At which share of Co replaced by Mn does Fe4Co3Pt (P4/mmm) attain a maximum atomic spin moment of 2.78 μB (tolerance 0.03 μB)? This is addressed with PBE calculations performed in the unnamed code. Calculations are available only at the following settings: 0, 33.3, 66.7 and 100 %.

An initial run at 66.7 % gives 2.58 μB.

The value falls short of the target, and the direction of change is not yet known. A run at 33.3 % gives 2.76 μB. The target of 2.78 μB is thus reached within tolerance after two runs.